Target for this search: a mean nearest-neighbour distance of 2.2824 Å for Hf2CN (R-3m), within 0.0010 Å, set by choosing the biaxial strain in the (0001) plane. The runs are done with PBEsol in VASP. For now, the runs are limited to the settings -1, -0.5, 0, +0.5 and +1 %.

At -1 %, the first result is 2.2605 Å. At present the value is too low. Physics tells us that stretching a crystal usually moves its atoms apart, so -0.5 % comes next. Its result is 2.2659 Å. The linear estimate through the last two points is about +1.03 %. At +1 %, the nearest setting available, the result is 2.2824 Å. This lies within the tolerance, so the search ends here.